The task: find one of 12 silicon-doped crystals whose maximum gap near the Fermi level is 1.426 eV, within 0.100 eV. We calculate candidates one by one with r2SCAN in the unnamed code. Here is the distance to the site's neighbours of each candidate, as known from earlier calculations.

```
candidate,crystal structure,defect,mean distance to neighbours (Å)
Al2Ga2As3P,P-4m2,"Si-doped, +0.5% biaxial strain in the (001) plane, cell of 32 atoms",2.389
Ca2Be4As3P,Cm,"Si-doped, cell of 50 atoms",2.276
In3CuP2Te2,P-4m2,"Si-doped, cell of 32 atoms",2.554
KNa2AsO4,I-42m,"Si-doped, cell of 32 atoms",1.634
In2S3,R-3c,"Si-doped, cell of 30 atoms",2.433
AlGa2N3,R3,"Si-doped, cell of 48 atoms",1.788
Li2GeO3,Cmc2_1,"Si-doped, cell of 36 atoms",1.647
GaInS3,R3c,"Si-doped, cell of 40 atoms",2.431
AlGa5As6,R3,"Si-doped, cell of 24 atoms",2.406
Al5As2P3,I-4m2,"Si-doped, cell of 50 atoms",2.371
GeSe2,I-42d,"Si-doped, cell of 48 atoms",2.286
CaO,rock salt,"Si-doped, cell of 32 atoms",2.659
```

Among silicon-doped crystals, a larger distance to the site's neighbours mostly goes with a smaller maximum gap near the Fermi level, as earlier results show. This guides our next pick.

The first candidate is Si-doped KNa2AsO4. Its maximum gap near the Fermi level comes out as 4.021 eV.

Too high. Si-doped GeSe2 has a larger distance to the site's neighbours, 2.286 Å. Its result is 1.990 eV.

The last two results give a linear estimate: a distance to the site's neighbours of about 2.467 Å. We take Si-doped In2S3, at 2.433 Å, as the nearest remaining candidate. It gives 0.683 eV.

Fit a straight line to the last two results. The target sits at a distance to the site's neighbours of about 2.349 Å. Si-doped Al5As2P3, with 2.371 Å, is the best match left and yields 1.794 eV.

We draw a straight line through the last two points. It predicts the target near a distance to the site's neighbours of 2.392 Å. The closest remaining candidate is Si-doped Al2Ga2As3P (2.389 Å). Its result is 1.524 eV.

Si-doped Al2Ga2As3P gives 1.524 eV, which meets the target of 1.426 eV. We stop after five runs.